# Crystals of space group Cmmm: finding a crystal by its formation energy

The question: which of 9 crystals of space group Cmmm has a formation energy of -0.5166 eV/atom, within 0.1000 eV/atom? The formation energy is calculated with LDA in the unnamed code, for one candidate at a time.

The table below gives the known mean atomic mass of each candidate.

| candidate | mean atomic mass (u) |
|---|---|
| NbSbTe4 | 120.8 |
| HfTiSi2 | 70.6 |
| TaW | 182.4 |
| TaVO4 | 49.3 |
| Co3NiSi8 | 38.3 |
| AlAu | 112.0 |
| ZrTi3O8 | 30.2 |
| NbVO4 | 34.6 |
| MgGa2As2 | 62.7 |

Among crystals of space group Cmmm, a higher mean atomic mass mostly goes with a higher formation energy. We use this to choose the next candidate. The first candidate is NbSbTe4. Its formation energy comes out at 0.0240 eV/atom. This is above the target. Next comes AlAu, whose mean atomic mass is lower: 112.0 u. It gives -0.3338 eV/atom. A lower mean atomic mass should bring the value down. So we try HfTiSi2, at 70.6 u. The result is -0.5604 eV/atom. The search ends here. This crystal is the one.